## Selecting from crystals that contain selenium by minimum direct gap

Here the search runs over 9 crystals that contain selenium, seeking a minimum direct gap of 0.84 eV within 0.02 eV. We compute one candidate at a time, with revPBE+D3(BJ) in VASP 6.6.1. The geometries used here come from an earlier relaxation with PBE+D3(BJ).

As a guide, the following table lists the mean atomic mass of each candidate, which is known beforehand.

| candidate | structure | mean atomic mass (u) |
|---|---|---|
| Ga3Te2Se | C2/m | 90.6 |
| Bi2TeSeS | R3m | 131.3 |
| Al4Se3S3 | P2/m | 44.1 |
| GaSe | P-6m2 | 74.3 |
| GaIn3Se4 | P3m1 | 91.3 |
| Ga2SeS | P-6m2 | 62.6 |
| GaIn3Se2S2 | P3m1 | 79.5 |
| CdSbSe3 | C2/m | 94.2 |
| BiSb3Te3Se3 | Pm | 119.4 |

We choose with a rule drawn from earlier results for crystals that contain selenium: a higher mean atomic mass mostly means a smaller minimum direct gap.

The search begins with GaIn3Se2S2, which gives 0.63 eV. To bring the value up, we pick Ga2SeS, whose mean atomic mass of 62.6 u is lower. This yields 1.14 eV. A straight line through the last two results puts the target at a mean atomic mass of about 72.5 u. Of the candidates left, GaSe comes nearest (74.3 u), and it gives 0.85 eV. So this crystal is the answer, matching 0.84 eV closely enough.